**Arsenic-doped crystals that contain silicon with a given substitution energy**

Which of 10 arsenic-doped crystals that contain silicon has a substitution energy of -0.8 eV, within 0.2 eV? The substitution energy is calculated for one candidate at a time with SevenNet-0 in SevenNet. Earlier calculations provide the change in volume per atom for every candidate, as shown below.

| candidate | crystal structure | defect | change in volume (%) |
|---|---|---|---|
| Zr3Cu4Si2 | P-62m | As-doped, cell of 27 atoms | 0.40 |
| Si7C | R3 | As-doped, cell of 32 atoms | 0.95 |
| Si2N2O | Cmc2_1 | As-doped, cell of 30 atoms | 2.92 |
| Y2Al3SiSn | Cm | As-doped, cell of 28 atoms | -1.61 |
| BaSi2 | Pnma | As-doped, cell of 24 atoms | 0.11 |
| SiGe2Sn | P-4m2 | As-doped, cell of 32 atoms | 0.28 |
| NiSi2 | fluorite | As-doped, cell of 24 atoms | 5.00 |
| SiCO4 | I4_1md | As-doped, cell of 24 atoms | 3.31 |
| HfTi3Si8 | C222 | As-doped, cell of 36 atoms | 0.48 |
| Si2Ge | P-3m1 | As-doped, −1.2% biaxial strain in the (0001) plane, cell of 54 atoms | 0.20 |

In earlier results for arsenic-doped crystals that contain silicon, those with a larger change in volume per atom mostly showed a higher substitution energy. Candidates are chosen with this in mind.

1. The first calculation, of As-doped Si2Ge, yields -0.1 eV.
2. The value is too high. As-doped BaSi2 is calculated next, because its change in volume per atom of 0.11 % is smaller. The result is -0.7 eV.

It is thus the crystal sought, found after two runs.